## Screening crystals of space group Cmcm by volume per atom

The question was which of 13 crystals of space group Cmcm has a volume per atom of 8.1 Å³, within 0.6 Å³. The volume per atom had to be calculated with PBEsol in VASP for one candidate at a time.

The mean atomic mass is already known for every candidate and is listed below:

| candidate | mean atomic mass (u) |
|---|---|
| MgSiO3 | 20.08 |
| K2NiAs2 | 57.35 |
| LaSn4 | 122.75 |
| PtB | 102.95 |
| Y3NbO7 | 42.87 |
| BaSbClO2 | 65.31 |
| FeCN2 | 23.97 |
| LaPd | 122.66 |
| Cu2Pt | 107.39 |
| Si3Ge | 39.22 |
| MgMoO3 | 33.65 |
| CsCu2Cl3 | 61.06 |
| VPO4 | 24.32 |

Among crystals of space group Cmcm, a higher mean atomic mass has mostly gone together with a larger volume per atom in earlier results, and this guided the search.

1. The first calculation, for FeCN2, gave 9.7 Å³.
2. This value is too high. A lower mean atomic mass was called for, so I chose MgSiO3, at 20.08 u, which gave 8.2 Å³.

This is the crystal I was looking for, so the search ends here.